Candidates are drawn from 16 crystals that contain scandium, and for each in turn the density is calculated with PBE in Quantum ESPRESSO 7.5. The aim is a value of 5.7 g/cm³, within 0.1 g/cm³. The following table gives the known mean atomic mass of every candidate.

```json
[
  {"candidate": "Sc2AlFeO6", "structure": "R-3", "mean atomic mass (u)": 26.87},
  {"candidate": "Sc2AlInN4", "structure": "Cmmm", "mean atomic mass (u)": 35.97},
  {"candidate": "ScInN2", "structure": "P4/nmm", "mean atomic mass (u)": 46.95},
  {"candidate": "YSc8InN10", "structure": "P-1", "mean atomic mass (u)": 35.17},
  {"candidate": "ScS", "structure": "rock salt", "mean atomic mass (u)": 38.51},
  {"candidate": "Sc2Zn4CoPb4", "structure": "Pmm2", "mean atomic mass (u)": 112.65},
  {"candidate": "Sc3AlN4", "structure": "R-3m", "mean atomic mass (u)": 27.23},
  {"candidate": "ScGaN2", "structure": "P4/mmm", "mean atomic mass (u)": 35.67},
  {"candidate": "YSc2InN4", "structure": "I-4m2", "mean atomic mass (u)": 43.71},
  {"candidate": "Sc3Al2N5", "structure": "C2/m", "mean atomic mass (u)": 25.89},
  {"candidate": "YSc2AlN4", "structure": "P4/mmm", "mean atomic mass (u)": 32.73},
  {"candidate": "ScAl3N4", "structure": "P-43m", "mean atomic mass (u)": 22.74},
  {"candidate": "ScAlIn4N6", "structure": "Cm", "mean atomic mass (u)": 51.27},
  {"candidate": "Sc2AlGaN4", "structure": "P4/mmm", "mean atomic mass (u)": 30.33},
  {"candidate": "LuScO3", "structure": "R-3c", "mean atomic mass (u)": 53.58},
  {"candidate": "ScAl2GaN4", "structure": "P3m1", "mean atomic mass (u)": 28.08}
]
```

In earlier results for crystals that contain scandium, those with a higher mean atomic mass have mostly shown a higher density. The search makes use of this.

The first candidate is Sc2AlFeO6, with a density of 4.2 g/cm³. The value lies below the target, so ScAlIn4N6, whose mean atomic mass of 51.27 u is higher, is calculated next, giving 5.8 g/cm³. This crystal meets the target within the tolerance and is the one sought, found after two runs.